Finding the pressure at which Li2AuSn (F-43m) reaches a given Fermi velocity

We seek the pressure at which Li2AuSn (F-43m) has a Fermi velocity of 10.95 ×10⁵ m/s, to within 0.05 ×10⁵ m/s. The Fermi velocity is calculated with WC using FLEUR MaX-R8.1. The geometries used here come from an earlier relaxation with PBEsol. Consider only 0, 4, 8 and 16 GPa, since runs at any other setting are not possible here.

At 16 GPa, the calculation yields 11.55 ×10⁵ m/s.
At the outermost setting the value is too high. The remaining candidates all lie on one side, and the next is 4 GPa. This run gives 10.92 ×10⁵ m/s.
Since this agrees with the target 10.95 ×10⁵ m/s within the tolerance, the search stops here.
The exact value 10.95 ×10⁵ m/s corresponds, by interpolation between runs, to about 4.57 GPa.